## Screening single layers for a chosen effective electron mass

Which of 13 single layers reaches an effective electron mass of 0.31 mₑ, within 0.02 mₑ? Each candidate is calculated in turn with LDA in GPAW 26.7.0. The crystal structures had been relaxed beforehand with r2SCAN+D3(BJ).

The minimum direct gap of each candidate, known from earlier calculations, is listed below.

| candidate | minimum direct gap (eV) |
|---|---|
| BiBr3 | 3.00 |
| MoSe2 | 1.46 |
| WS2 | 1.89 |
| CuI | 2.09 |
| Ga4TeSeS2 | 1.28 |
| Bi3SbTe3Se3 | 1.11 |
| Cd3Br4Cl2 | 3.47 |
| GeAs | 1.52 |
| Sb6Te4Se4S | 0.97 |
| ZnPS3 | 2.45 |
| BiSb3Te5Se | 0.93 |
| WTeSe | 1.36 |
| Zr2Se3S | 0.47 |

In single layers, as earlier results show, the effective electron mass mostly rises with the minimum direct gap, being larger where the minimum direct gap is larger, and the choice follows this.

1. The first candidate is BiSb3Te5Se, with an effective electron mass of 0.10 mₑ.
2. Since the result is too low, WS2 is taken next, with its larger minimum direct gap of 1.89 eV. It gives 0.31 mₑ.

With this value inside the tolerance, the search is complete after two runs.